Screening crystals of three elements for a target elastic constant C44

Using PET-OMAD-S in UPET 0.3.1, I calculate the elastic constant C44 of 11 crystals of three elements one at a time until one reaches 31.44 GPa within 5.00 GPa. The table gives the volume per atom of each candidate, taken from earlier calculations.

| candidate | structure | volume per atom (Å³) |
|---|---|---|
| CsYSe2 | R-3m | 31.1 |
| HfTaN | P31m | 14.0 |
| Al10WMo | P312 | 15.1 |
| Ta3Nb3Al2 | R32 | 17.1 |
| Ge3Pb5C2 | I-4m2 | 25.7 |
| SiGe5N8 | I-4 | 11.0 |
| HfSiO | P4/nmm | 12.8 |
| IrAsSe | P2_13 | 17.5 |
| MgHgS2 | P6_3mc | 23.9 |
| Al2CdS4 | I-4 | 22.1 |
| ZrTa5C6 | P-3m1 | 11.2 |

For crystals of three elements, earlier results link a larger volume per atom to a lower value of elastic constant C44 in most cases. I pick candidates with this in mind.

First I calculate HfSiO and get 87.04 GPa.

Too high, so I move to a larger volume per atom and pick IrAsSe (17.5 Å³). The result is 87.21 GPa.

The rule of thumb fails for IrAsSe: its result is further from the target. So the volume per atom does not settle it, and I keep searching. Since the result lies above the target, MgHgS2 comes next, with a larger volume per atom of 23.9 Å³. Its value is 12.84 GPa.

Drawing a straight line through the last two points, I expect the target near a volume per atom of 22.3 Å³. I take Al2CdS4, at 22.1 Å³ the nearest one left, and get 31.65 GPa.

This meets the target: Al2CdS4 has 31.65 GPa, found in four runs.